Using PBE+D3(BJ) in GPAW 26.7.0, we calculate the energy above the bulk of 13 sheets that contain indium one after the other until one reaches 0.47 J/m² within 0.01 J/m².

Previous calculations provide the mean nearest-neighbour distance of all candidates, and the following table summarizes them.

\begin{tabular}{lrr}
\hline
candidate & form & mean nearest-neighbour distance (Å) \\
\hline
Ga3In3Te2Se4 & single layer & 2.569 \\
Ga2In2TeSe3 & single layer & 2.547 \\
Ga4In2Se3S3 & single layer & 2.433 \\
GaIn2Se3 & single layer & 2.562 \\
In6Se5S & 2 layers & 2.625 \\
Ga3InSe4 & 2 layers & 2.497 \\
GaInTeSe & 4 layers & 2.635 \\
GaIn5Se6 & 2 layers & 2.608 \\
In2BiSb & 2 layers & 3.009 \\
InSb3Te6 & single layer & 2.979 \\
In2Sb2Te3Se3 & 2 layers & 2.817 \\
In6Te2Se3S & single layer & 2.660 \\
InBi2SbS6 & single layer & 2.562 \\
\hline
\end{tabular}

For sheets that contain indium, previous results indicate that mean nearest-neighbour distance and energy above the bulk mostly rise together, so that a larger mean nearest-neighbour distance points to a higher energy above the bulk. This serves as a guide in the search.

The search starts with Ga4In2Se3S3. Its energy above the bulk is 0.29 J/m².

Too low a value calls for a larger mean nearest-neighbour distance. With 2.625 Å, In6Se5S fits, and its calculation yields 0.31 J/m².

This result is too low, so we turn to a crystal with a larger mean nearest-neighbour distance: In2Sb2Te3Se3, whose mean nearest-neighbour distance is 2.817 Å. It gives 0.42 J/m².

Since the result falls short of the target, the next candidate has a larger mean nearest-neighbour distance. We take InSb3Te6 (2.979 Å) and find 0.47 J/m².

Here the result agrees with the target of 0.47 J/m², which identifies this crystal as the one sought.